For GaP (zinc blende), the question is which biaxial strain in the (001) plane brings the volume per atom to 21.23 Å³ within 0.03 Å³. Calculations with PBE in VASP 6.6.1 were used to find out. The calculations were limited to the settings 0, +0.8, +1.6 and +2.4 %. Any answer therefore refers to one of these values rather than to a point in between.

The search began with a run at 0 %, giving 20.84 Å³. It is known that stretching a crystal usually gives it more volume. As the result up to this point was too low, this pointed towards +1.6 %, which gave 21.22 Å³. The result is within the tolerance of the target, so the search finished after two runs.